The goal is to find the pressure that brings the volume per atom of Ce3ZrO8 (C2/m) to 12.24 Å³, with a tolerance of 0.05 Å³. Each run is a PBEsol calculation in VASP 6.6.1. The available runs cover 0, 5, 10 and 20 GPa, and no other settings.

Starting at 0 GPa, we obtain 12.53 Å³. At this point the result is too high, and pressure lowers the volume per atom. The search therefore continues with 5 GPa, which yields 12.24 Å³. The run at 5 GPa gives 12.24 Å³ and so meets the target. We needed two runs to get here.